**Search among crystals that contain molybdenum for a given formation energy**

We screen 9 crystals that contain molybdenum for a formation energy of -2.36 eV/atom, within 0.10 eV/atom, calculating one candidate after another with PBE in ABINIT.

Each candidate's mean nearest-neighbour distance, as obtained in earlier calculations, is given in the table.

| candidate | mean nearest-neighbour distance (Å) |
|---|---|
| Ta2MoCN2 (Amm2) | 2.069 |
| AgMo3 (Cmmm) | 2.715 |
| PtIrWMo (Pmm2) | 2.753 |
| RuMo (WC type) | 2.740 |
| MoSi2 (P6_222) | 2.569 |
| Li2ZrMoO6 (R3) | 1.945 |
| Al2Mo (P6/mmm) | 2.601 |
| Na2ZrMoO6 (R3) | 2.035 |
| MoB2 (P6/mmm) | 1.969 |

Earlier results for crystals that contain molybdenum show that those with a larger mean nearest-neighbour distance mostly have a higher formation energy, which guides the choice.

1. The formation energy of MoSi2, the first candidate, comes out as -0.46 eV/atom.
2. Too high, so we move to a smaller mean nearest-neighbour distance: Li2ZrMoO6, with 1.945 Å, gives -2.44 eV/atom.

This crystal satisfies the target within tolerance and is the one sought.